### Finding the pressure that gives ZnCdTe2 (R3m) a target lattice parameter c

Goal: the pressure at which ZnCdTe2 (R3m) has a lattice parameter c of 22.054 Å, within 0.030 Å. Calculations with PET-OMat-S in UPET. Runs are possible only at 0, 0.5, 1 and 2 GPa.

Start at 1 GPa, giving 22.129 Å.

Pressure usually shortens the lattice parameters. With the value too high, this points to 2 GPa, which gives 21.980 Å.

1 GPa and 2 GPa are neighbouring settings, and the target of 22.054 Å falls between their results, yet neither result is within tolerance. The search ends without a match. The closest result is 21.980 Å, for 2 GPa. Linear interpolation puts the target at about 1.50 GPa.